Screening films with (010) faces for a target ionisation energy

The search covers 12 films with (010) faces, looking for one with an ionisation energy of 4.79 eV, within 0.10 eV. Each candidate is calculated separately with PBE in GPAW 26.7.0.

Earlier calculations give the band gap of each candidate, as listed below.

```
candidate        crystal structure    film  band gap (eV)
Au2S3(010)                    Fdd2   7.2 Å           0.40
Mg3Zn3Se5S(010)                 Cm  12.3 Å           2.12
TaNbSe3(010)                P2_1/m   5.2 Å           0.39
Ga3InAs4(010)                   Cm   4.1 Å           1.81
Ge2Sb2Te5(010)                  Cm   6.1 Å           0.74
HfTiO4(010)                     Pc  10.0 Å           3.01
Ba3Cd2As4(010)                C2/m   4.7 Å           0.36
ZrGeO4(010)                 P2_1/m   3.7 Å           3.79
MgZnO2(010)                 Pmc2_1   5.7 Å           2.34
Cd3TeSeS(010)                 Imm2   8.9 Å           1.21
BaAg2SnSe4(010)               I222   3.9 Å           1.76
TlAgSe(010)                   Pnma   7.0 Å           1.11
```

The search is guided by earlier results for films with (010) faces, in which a larger band gap usually came with a higher ionisation energy. The first candidate is Ga3InAs4(010), with an ionisation energy of 5.45 eV. The result is too high. Aiming lower, we pick a candidate with a smaller band gap, namely TlAgSe(010) with 1.11 eV, and obtain 4.74 eV. That matches the target of 4.79 eV within the tolerance, so the search ends with this crystal.